Task: find the uniaxial strain along z at which the shortest interatomic distance of CdGa2Se4 (I-4) reaches 2.415 Å, within 0.001 Å. Calculations with PBEsol in the unnamed plane-wave code. Runs are available only at -3, -2.25, -1.5, -0.75 and 0 %.

At 0 %: 2.422 Å. Because stretching a crystal usually moves its atoms apart, a value that is too high calls for a step toward -0.75 %. Run at -0.75 %: 2.418 Å. A line through the last two results gives about -1.31 %. Nearest setting is -1.5 %, result 2.415 Å. The result is close enough to 2.415 Å. Search ends.